The target is a density of states near the Fermi level of 0.8 states/eV per atom, with a tolerance of 0.1 states/eV per atom. The candidates are 11 crystals that contain tantalum. The density of states near the Fermi level comes from AM05 calculations in VASP 6.6.1, one crystal at a time.

Earlier calculations give the volume per atom of each candidate. They are listed below.

```
candidate      structure  volume per atom (Å³)
TaSiC2            P6_3mc                 12.15
Ta2VCN2             Amm2                 10.89
TaMoN2             P-3m1                 10.15
TaNiSi      half-Heusler                 14.65
TaNbN2             P-3m1                 10.68
TaVC2             P4/mmm                  9.97
TaAl2               Cmmm                 15.78
TiTaRu2           P4/mmm                 14.70
TaAl2CoNi2          Amm2                 12.51
Ti2TaAl6            C222                 16.43
TiTaNb2             P4mm                 17.32
```

Earlier results for crystals that contain tantalum show that a larger volume per atom mostly goes with a higher density of states near the Fermi level. This guides the choice of candidates.

The first run is for Ti2TaAl6. Its density of states near the Fermi level is 1.1 states/eV per atom. Above the target. The search turns to TaNiSi, whose volume per atom is 14.65 Å³, a smaller value. Its result is 0.7 states/eV per atom. That is close enough to 0.8 states/eV per atom. This crystal is the one looked for.